The formation energy should be −0.73 eV/atom, within 0.03 eV/atom. Candidates: 12 crystals that contain copper, calculated in turn with PBEsol in GPAW 26.7.0. From earlier calculations, the mean nearest-neighbour distance of each candidate is known:

| candidate | structure | mean nearest-neighbour distance (Å) |
|---|---|---|
| CuAgCl2 | P-4m2 | 2.364 |
| Zn2GaCuS4 | I-42m | 2.294 |
| InNi2CuSb | P3m1 | 2.515 |
| FeCu2SiTe4 | Fmm2 | 2.536 |
| Al6Cu2Ru | Cmcm | 2.500 |
| CuAu2 | P6_3/mmc | 2.621 |
| LiLuCu2 | Heusler | 2.764 |
| Al5NiCu | Cm | 2.530 |
| MnCu2SnTe4 | I-42m | 2.592 |
| Cu2GeSe4 | I-42m | 2.359 |
| TaNbCu6S8 | P-42m | 2.319 |
| Cu6Te5Se | Cm | 2.493 |

Among crystals that contain copper, a larger mean nearest-neighbour distance has mostly gone with a higher formation energy in earlier results. The search uses this to pick candidates.

1. The search starts at FeCu2SiTe4, which gives a formation energy of 0.02 eV/atom.
2. Above target. Next is Zn2GaCuS4, with a smaller mean nearest-neighbour distance of 2.294 Å: −0.72 eV/atom.

That is within the tolerance around the target of −0.73 eV/atom, so this crystal is the answer. The search took two runs.